## Search for the biaxial strain in the (0001) plane that gives MgZnHgTe3 (P3m1) the wanted maximum zone-centre phonon frequency without LO shift

The aim is to find the biaxial strain in the (0001) plane at which MgZnHgTe3 (P3m1) has a maximum zone-centre phonon frequency without LO shift of 264.18 cm⁻¹ (within 1.00 cm⁻¹), using PBE calculations carried out with VASP. Only the settings -4.5, -3, -1.5 and 0 % were accessible in the calculations.

The search begins at -1.5 %, where the result is 258.48 cm⁻¹. With the result too low and no direction yet known, a second calculation at 0 % gives 253.20 cm⁻¹. The linear estimate based on the last two runs is about -3.1 %. Running at the nearest available setting, -3 %, yields 264.86 cm⁻¹. The result meets the target of 264.18 cm⁻¹ within the tolerance, which ends the search.

Below, the complete set of runs described in this section is given in the sequence in which they were made.

| strain (%) | max. phonon at Γ, no LO shift (cm⁻¹) |
|---|---|
| -1.5 | 258.48 |
| 0 | 253.20 |
| -3 | 264.86 |